### Bulk modulus across crystals with the rock-salt structure: locating a wanted value

Which of 8 crystals with the rock-salt structure has a bulk modulus of 68.08 GPa, within 6.00 GPa? We answer this by calculating the bulk modulus with MS2 in GPAW, one candidate after the other. Earlier calculations have already provided the mean nearest-neighbour distance of these candidates. They are listed here.

\begin{tabular}{lr}
\hline
candidate & mean nearest-neighbour distance (Å) \\
\hline
MgO & 2.1060 \\
PbS & 2.9687 \\
CeS & 2.8228 \\
ZnO & 2.1356 \\
NbC & 2.2316 \\
PbTe & 3.2172 \\
PbSe & 3.0612 \\
GeS & 2.6899 \\
\hline
\end{tabular}

Earlier results for crystals with the rock-salt structure show that those with a larger mean nearest-neighbour distance mostly have a lower bulk modulus. This guides which candidate to try next.

1. We start with ZnO, which gives 191.39 GPa.
2. The target lies below this result, so the search continues with GeS, which has a larger mean nearest-neighbour distance of 2.6899 Å. It yields 70.42 GPa.

That settles it after two runs: this crystal is the one we were looking for.